The aim was a minimum direct gap of 4.57 eV for HfO2 (P2_1/c), with a tolerance of 0.01 eV, reached by varying the biaxial strain in the (001) plane. All runs were done in VASP 6.6.1 at the r2SCAN level. The calculations used structures previously relaxed with PBE. Runs were available for -1.5, -0.75, 0, +0.75 and +1.5 %, and only for these.

The first run, at 0 %, gave 4.60 eV.
The first value exceeded the target, and a second run at −0.75 % was needed to find the direction. It gave 4.64 eV.
From the last two runs, a linear estimate placed the target near +0.56 %. Since +0.75 % was the closest available setting, it was used, giving 4.57 eV.
With this the target of 4.57 eV was met within the tolerance, and the search stopped.